Task: among 8 crystals that contain chlorine, find one with a transverse speed of sound of 1.5 km/s to within 0.1 km/s. Candidates are calculated one after another with PBE+D3(BJ) in SIESTA. Known mean atomic mass values for the candidates:

```
candidate            mean atomic mass (u)
KCl (rock salt)                     37.27
KSr2AsCl2 (P-6m2)                   60.03
Cs2CdCl4 (I4/mmm)                   74.29
Cs2CdCl2F2 (I4/mmm)                 69.59
Mg2AsCl (R3m)                       39.75
LiAgCl2 (R-3m)                      46.43
Mg2PCl (R3m)                        28.76
CsSnI2Cl (Pmmm)                    108.17
```

For crystals that contain chlorine, past results show mean atomic mass and transverse speed of sound mostly moving in opposite directions: a higher mean atomic mass, a lower transverse speed of sound. That steers the search.

First candidate: KCl, with a transverse speed of sound of 2.3 km/s. Since the value exceeds the target, the next candidate is Cs2CdCl4, whose mean atomic mass is higher at 74.29 u. Its result is 1.5 km/s. Cs2CdCl4 meets the target with 1.5 km/s, after two runs.